Search over biaxial strain in the (0001) plane for a target density in TaMo3S8 (P-6m2)

This search looks for the biaxial strain in the (0001) plane at which TaMo3S8 (P-6m2) has a density of 5.583 g/cm³, within 0.007 g/cm³. Each run uses r2SCAN+D3(BJ) in the unnamed code. Runs are available only at -1.5, -1, -0.5 and 0 %.

The search starts at 0 %. The result is 5.495 g/cm³.

The last result was too low. The next setting was chosen on the side indicated by a known effect. That effect is that stretching a crystal usually lowers its density. With −0.5 %, the value is 5.540 g/cm³.

The last two runs, joined by a straight line, point to about −0.98 %. The next run is at −1 %, the nearest setting. It gives 5.588 g/cm³.

This is within the tolerance of the target, so the search stops.